This search concerns MgSnO2 (P4mm) and its lattice parameter c. The target is 11.75 Å, with a tolerance of 0.07 Å. The setting to vary is the pressure, and the runs use PBE+D3(BJ) in VASP. The available settings are limited to 0, 2, 4 and 6 GPa.

We begin with a run at 2 GPa. This gives 12.50 Å.

The current value is too high. From physics, pressure usually shortens the lattice parameters. The search therefore moves to 6 GPa. This run gives 11.71 Å.

The result falls inside the tolerance. The search is complete.

By interpolation, the setting for exactly 11.75 Å is about 5.80 GPa.